**Selection of a crystal by volume per atom from crystals of space group P6/mmm that contain germanium**

Target: a volume per atom of 18.08 Å³, within 0.40 Å³. Candidates: 10 crystals of space group P6/mmm that contain germanium. Method: PBE in the unnamed plane-wave code, one candidate per run. The candidates and their known mean atomic masses:

```
candidate  mean atomic mass (u)
Ge2Sb                      89.0
Ge2Sn                      88.0
Ge2TeO3                    53.5
Ge2N                       53.1
SiGe2                      57.8
Ge3Sn2                     91.1
Zr3MoGe                    88.5
Mg3GeN                     31.9
CsGe3                      87.7
TaRuGe3                   100.0
```

The search is guided by earlier results for crystals of space group P6/mmm that contain germanium, in which a higher mean atomic mass mostly came with a larger volume per atom. For CsGe3, the first candidate, the volume per atom is 28.41 Å³. Above target, so the next candidate is Ge2N, with a lower mean atomic mass of 53.1 u. It gives 15.11 Å³. A straight line through the last two results puts the target at a mean atomic mass of about 60.8 u. Of the remaining candidates, SiGe2 comes nearest (57.8 u) and gives 17.92 Å³. This crystal is the one sought, and the search stops after three runs.